Target for this search: a volume per atom of 16.68 Å³, within 0.50 Å³, among 9 crystals that contain thallium. Candidates are calculated in turn with PBE+D3(BJ) in VASP.

Each candidate comes with a known mean atomic mass, listed here.

```
candidate,structure,mean atomic mass (u)
TlBr,rock salt,142.14
TlCl,CsCl type,119.91
TlCl,rock salt,119.91
AlTlTeO2,R3m,78.19
TlPt,P6/mmm,199.73
TlBr,CsCl type,142.14
TlI,CsCl type,165.64
TlF,rock salt,111.69
MgTl,CsCl type,114.34
```

Earlier results for crystals that contain thallium show that those with a higher mean atomic mass mostly have a larger volume per atom. This guides the choice among the candidates. The search begins with TlBr (rock salt), which gives 38.89 Å³. Since the result is above the target, AlTlTeO2 is chosen next for its lower mean atomic mass of 78.19 u. Its result is 16.84 Å³. The search is complete after two runs, since this crystal meets the target.